Using PBEsol in Quantum ESPRESSO 7.5, the biaxial strain in the (001) plane was adjusted from run to run to bring the transverse speed of sound of Sc3AlN4 (I4/mmm) to 6.130 km/s, within 0.009 km/s. The available settings are limited to -1, -0.5, 0, +0.5 and +1 %.

The search begins at 0 %, which yields 6.219 km/s. As the result exceeds the target and one run cannot indicate the way to go, a further calculation is done at +1 %, with a result of 6.128 km/s. The value is accepted, being within the tolerance, and the search ends. Between the runs, an interpolated estimate for exactly 6.130 km/s is +0.978 %.